Search among tantalum-doped crystals for a prescribed substitution energy

From a set of 11 tantalum-doped crystals, a crystal with a substitution energy of −1.10 eV, within 0.10 eV, is to be found by successive SevenNet-0 calculations with SevenNet.

The following table lists the candidates together with their change in volume per atom, taken from earlier calculations.

| candidate | crystal structure | defect | change in volume (%) |
|---|---|---|---|
| W3MoSi8 | Cmmm | Ta-doped, cell of 36 atoms | 0.635 |
| ZrHf2TiO8 | P-42m | Ta-doped, cell of 48 atoms | −0.747 |
| MoSiGe | I4mm | Ta-doped, cell of 27 atoms | 0.988 |
| ZrHf3N4 | Pm-3m | Ta-doped, cell of 32 atoms | −0.856 |
| W2B | I4/mcm | Ta-doped, cell of 24 atoms | 0.350 |
| GeSnO4 | P-42_1m | Ta-doped, cell of 24 atoms | 0.850 |
| VCoNiSi3 | R3m | Ta-doped, cell of 24 atoms | 1.113 |
| Nb3Sn | Pm-3n | Ta-doped, cell of 32 atoms | −0.009 |
| Ir3W | P6_3/mmc | Ta-doped, cell of 24 atoms | 0.581 |
| Si2Ge3Sn | P3m1 | Ta-doped, cell of 24 atoms | −1.886 |
| ZrAl3 | I4/mmm | Ta-doped, cell of 32 atoms | −1.181 |

For tantalum-doped crystals, it is known from earlier results that the substitution energy is mostly lower where the change in volume per atom is larger. This relation is applied when candidates are chosen.

A value of −0.79 eV is obtained for Ta-doped W2B, the first candidate.

A larger change in volume per atom is sought next because the value is too high, and Ta-doped Ir3W, with a change in volume per atom of 0.581 %, gives −1.10 eV.

With this value, the target of −1.10 eV is reached, and this crystal was taken as the answer after two runs.